Using MACE-MPA-0 in MACE 0.3.16, we calculate the substitution energy of 14 point defects in crystals that contain oxygen one by one until a value of 5.7 eV, within 0.4 eV, turns up. For each candidate, the change in volume per atom from earlier calculations is listed here.

\begin{tabular}{lrrr}
\hline
candidate & crystal structure & defect & change in volume (\%) \\
\hline
CsO2 & I4/mmm & Rb-doped, cell of 24 atoms & -1.70 \\
BaSrTi2O6 & R3m & Cl-doped, cell of 30 atoms & 4.06 \\
ZnO & zinc blende & Pt-doped, cell of 32 atoms & 1.13 \\
GeO2 & P4\_2/mnm & N-doped, cell of 24 atoms & 0.60 \\
Ta2O5 & Pbam & As-doped, cell of 28 atoms & 3.46 \\
HfSiO4 & Cmmm & Ag-doped, cell of 24 atoms & 6.06 \\
In2Si2O7 & Fd-3m & Ge-doped, cell of 44 atoms & 1.32 \\
SnO2 & P4\_2/mnm & Bi-doped, +3\% biaxial strain in the (001) plane, cell of 24 atoms & 1.92 \\
YZnGaO4 & R3m & Al-doped, cell of 28 atoms & -0.69 \\
Ir3RuO8 & Cmmm & Ta-doped, cell of 24 atoms & 1.39 \\
ScGaIn2O6 & R3 & Si-doped, cell of 40 atoms & -1.40 \\
La2MgHfO6 & P2\_1/c & N-doped, cell of 40 atoms & 0.44 \\
MgTiB2O6 & R-3 & Bi-doped, cell of 40 atoms & 5.53 \\
YCuO2 & R-3m & S-doped, cell of 52 atoms & 1.51 \\
\hline
\end{tabular}

Among point defects in crystals that contain oxygen, a larger change in volume per atom has mostly gone with a higher substitution energy in earlier results, and this guides which candidate we try. For N-doped La2MgHfO6, the first crystal calculated, the substitution energy is 4.9 eV. That's too low, so next is a crystal with a larger change in volume per atom: Pt-doped ZnO, at 1.13 %. It gives 4.8 eV. The rule of thumb fails for Pt-doped ZnO, whose result moved away from the target. The change in volume per atom alone does not settle it, so we keep going. Because the result is too low, S-doped YCuO2 is calculated next. Its change in volume per atom of 1.51 % is larger, and it yields 3.2 eV. Contrary to the rule of thumb, S-doped YCuO2 takes us further from the target. The change in volume per atom is clearly not the only factor, and we continue. Because the result is too low, As-doped Ta2O5 is calculated next. Its change in volume per atom of 3.46 % is larger, and it yields 5.5 eV. The value is within the tolerance, so the search ends with this crystal after four runs.